We looked for a maximum zone-centre phonon frequency without LO shift of 1295 cm⁻¹, within 50 cm⁻¹, among 17 elemental crystals. One candidate at a time was calculated with vdW-DF-cx in SIESTA. The mean nearest-neighbour distance of each candidate is known from earlier calculations and is listed below.

| candidate | structure | mean nearest-neighbour distance (Å) |
|---|---|---|
| Tl | hcp | 3.43 |
| In | hcp | 3.35 |
| Co | P6_3/mmc | 2.45 |
| Cu | hcp | 2.53 |
| Au | hcp | 2.91 |
| Si | diamond | 2.37 |
| C | diamond | 1.55 |
| Sn | I4_1/amd | 3.06 |
| Cd | hcp | 2.95 |
| Se | P3_221 | 2.50 |
| Ge | I4_1/amd | 2.70 |
| Ru | P6_3/mmc | 2.66 |
| C | R-3m | 1.44 |
| Mg | hcp | 3.18 |
| In | I4_1/amd | 3.07 |
| Rh | P6_3/mmc | 2.69 |
| Te | P3_221 | 2.98 |

The search is guided by a trend seen in earlier results for elemental crystals. In these, a larger mean nearest-neighbour distance is mostly accompanied by a lower maximum zone-centre phonon frequency without LO shift. The first candidate was Ru, with a maximum zone-centre phonon frequency without LO shift of 232 cm⁻¹. To raise the result, the next candidate needed a smaller mean nearest-neighbour distance. C (R-3m), with 1.44 Å, gave 1583 cm⁻¹. A linear estimate based on the last two results points to a mean nearest-neighbour distance of about 1.70 Å. The next candidate was therefore C (diamond), at 1.55 Å, which gave 1309 cm⁻¹. It is therefore the crystal that was looked for. The search required three runs.